Consider TaAl2Ni (I4/mmm). Calculations with optB88-vdW in SIESTA are used to find the pressure at which its change in volume per atom equals −1.636 %, to within 0.200 %. Only the settings 1.5, 3, 4.5 and 6 GPa are open to calculation, so the search proceeds over this list alone.

The first run, at 1.5 GPa, gives −1.052 %.

The value from the first run, made at an extreme setting, is too high. Because no setting lies further out on that side, the search must turn toward the others, and the next run, with 4.5 GPa, gives −2.927 %.

A linear estimate from the last two points puts the target at roughly 2.4 GPa, so the next run is at 3 GPa, the nearest setting we can use. It yields −2.022 %.

No available setting meets the tolerance. The target of −1.636 % lies between the results for the neighbouring settings 1.5 GPa and 3 GPa, but both miss it by too much. Of the two, 3 GPa comes closest, giving −2.022 %, and a straight-line interpolation between them places the target at about 2.4 GPa.